# Biaxial strain in its plane as a handle on the maximum zone-centre phonon frequency without LO shift of GeS2 (single layer)

For GeS2 (single layer), the task is to tune the biaxial strain in its plane until the maximum zone-centre phonon frequency without LO shift is 453.8 cm⁻¹ to within 0.8 cm⁻¹. The calculations were done with PBEsol in VASP. We can only run at -0.8, 0, +0.8 and +1.6 %, which means the closest match among those is the best we can report.

The first run, at 0 %, gives 464.9 cm⁻¹. That's too high, and from one run there's no telling which way to go, so the second run is at −0.8 %. It gives 470.4 cm⁻¹. Drawing a straight line through the last two results puts the target at roughly +1.61 %. The closest available setting, +1.6 %, gives 454.0 cm⁻¹. That's within the tolerance, so the search is done.